Minimum direct gap of Al2InAs2P (Imm2) versus biaxial strain in the (010) plane: search for a target value

We search for the biaxial strain in the (010) plane that brings the minimum direct gap of Al2InAs2P (Imm2) to 1.625 eV, within 0.020 eV, using HSE06@PBE calculations in GPAW. Structural relaxation preceded these calculations and was done with PBE. Runs can be made at -2.4, -1.2, 0, +1.2 and +2.4 % and at no other settings.

We start at 0 % and obtain 2.022 eV.

The value is too high. With a single run the direction is unclear, so a second run is made at +2.4 %. It gives 1.626 eV. This is within tolerance of the target, 1.625 eV, and the search ends after two runs.